Using CP2K 2026.2 with PBE, I went through 11 crystals of space group R-3 one at a time to find one with a formation energy of -0.75 eV/atom, within 0.09 eV/atom. Earlier calculations give the volume per atom of every candidate, listed below.

| candidate | volume per atom (Å³) |
|---|---|
| Al7CCl12 | 21.988 |
| Ga7CCl12 | 22.689 |
| La2YGaO6 | 14.004 |
| Na2MoSnO6 | 12.256 |
| LiTaO3 | 11.427 |
| GePbB2O6 | 11.603 |
| La2PtSnO6 | 14.387 |
| Y6TeO12 | 14.024 |
| Al2O3 | 9.198 |
| Na8HfO6 | 13.251 |
| In7CCl12 | 27.570 |

Past results on crystals of space group R-3 point one way. A larger volume per atom usually comes with a higher formation energy, and that helps decide what to try.

The first run is for La2PtSnO6: -1.94 eV/atom. Too low. Going to a larger volume per atom, I picked Al7CCl12 (21.988 Å³), which gives -0.91 eV/atom. A linear estimate from the two most recent results suggests a volume per atom of approximately 23.169 Å³. The nearest remaining candidate is Ga7CCl12, with 22.689 Å³, which yields -0.69 eV/atom. That is the one. Finished after three runs.